**GaSn (I-4m2): which share of Ga replaced by In gave the volume per atom we were after**

We wanted to find the share of Ga replaced by In at which GaSn (I-4m2) had a volume per atom of 24.7 Å³, give or take 0.2 Å³. For that we ran r2SCAN in the unnamed code. Only the settings 0, 33.3, 66.7 and 100 % are admissible for the calculations.

At 100 %, the starting point, the calculation gave 27.2 Å³. That first run, at the outermost setting, gave a value that was too high. Nothing lay past it, so we went the other way to 66.7 %, and the result was 26.0 Å³. From the last two runs, a linear estimate gave about 31 %. We could not run exactly there, so we took 33.3 % and got 24.6 Å³. This was close enough to 24.7 Å³, so no further runs were needed.